We look for the biaxial strain in the (001) plane at which Ca4Sb2O (I4/mmm) has a minimum direct gap of 1.519 eV. A result within 0.007 eV of this counts as a match. All runs use r2SCAN in VASP. Before we look for an answer, keep in mind that calculations can only be run at a fixed set of settings, namely -3, -2, -1 and 0 %.

The search starts at 0 %, where the result is 1.540 eV. With -2 %, the next run gives 1.472 eV. We chose this setting because the first run, made at one end of the range, gave a value that was too high, which leaves only the settings on one side.

A linear estimate from the last two runs puts the target at about -0.6 %. The nearest setting we can use is -1 %, which gives 1.507 eV. Here no available setting gives the target. The neighbouring settings -1 % and 0 % give results on either side of 1.519 eV, yet both fall outside the tolerance. The nearest result comes from -1 %, which gives 1.507 eV. If we draw a straight line between the two results, it meets the target at about -0.6 %.

For reference, here are all the runs from this example, listed in the order they were made.

| strain (%) | minimum direct gap (eV) |
|---|---|
| 0 | 1.540 |
| -2 | 1.472 |
| -1 | 1.507 |